This search looked for a crystal among 10 crystals that contain sodium whose maximum zone-centre phonon frequency without LO shift came to 189.4 cm⁻¹ within 20.0 cm⁻¹, calculating each candidate in turn with SevenNet-l3i5 in SevenNet.

Values of the bulk modulus, taken from earlier calculations, were available for all candidates and are listed below.

| candidate | structure | bulk modulus (GPa) |
|---|---|---|
| K2Na3F5 | R-3m | 34.8 |
| NaLiS | half-Heusler | 32.2 |
| NaLiY2S4 | Cm | 46.0 |
| NaTaP2 | R-3m | 68.8 |
| NaMn2InSe4 | I-42m | 36.7 |
| NaNb2CuO6 | R3 | 132.3 |
| Na4IrRuO6 | C2 | 92.8 |
| Na3Co3GeO8 | P2/m | 109.8 |
| Na2ZnTe2 | P2_1/c | 19.6 |
| NaAgO | P4/mmm | 52.8 |

Earlier results for crystals that contain sodium had shown that those with a higher bulk modulus mostly had a higher maximum zone-centre phonon frequency without LO shift. This guided the choice of candidates. The search started with NaAgO, for which the result was 484.7 cm⁻¹. Since the value was above the target, the search moved to a lower bulk modulus with Na2ZnTe2, at 19.6 GPa, which gave 182.0 cm⁻¹. This crystal met the tolerance, and the search stopped after two runs.